# Selecting among crystals of space group P4mm that contain copper by maximum atomic spin moment

Among 8 crystals of space group P4mm that contain copper, one is to be found whose maximum atomic spin moment equals 1.72 μB within a tolerance of 0.07 μB. The candidates are calculated one after another, with PBE in GPAW. Before the values were computed, the structures were relaxed with PBEsol.

The density of states near the Fermi level of each candidate is known from earlier calculations and is listed in the table below.

```
candidate   DOS within 0.2 eV of the Fermi level (states/eV per atom)
Mn2Cu2SbAs                                                        0.4
MgFeCuMo                                                          0.7
BaYMnCuO5                                                         0.2
BaYFeCuO5                                                         0.2
FeCu2MoSb2                                                        1.0
Al4CoCu2Ir                                                        0.3
CoCuAg2                                                           0.8
BaYCrCuO5                                                         0.3
```

Among crystals of space group P4mm that contain copper, a higher density of states near the Fermi level has mostly been found to go with a smaller maximum atomic spin moment. The choice of candidates is guided accordingly.

A first calculation is made for BaYFeCuO5, giving 3.44 μB. The value lies above the target. A candidate with a higher density of states near the Fermi level is therefore needed, and CoCuAg2, with 0.8 states/eV per atom, is calculated, giving 1.63 μB. The linear estimate from the last two results is a density of states near the Fermi level of about 0.8 states/eV per atom. Since MgFeCuMo, at 0.7 states/eV per atom, is the closest candidate remaining, it is calculated next, giving 2.41 μB. On the basis of the results obtained and the rule used to guide the search, the required crystal is expected to have a density of states near the Fermi level between 0.7 states/eV per atom and 0.8 states/eV per atom. None of the candidates not yet calculated falls within this interval. The closest value found is that of CoCuAg2, 1.63 μB, and the search is therefore ended after three runs.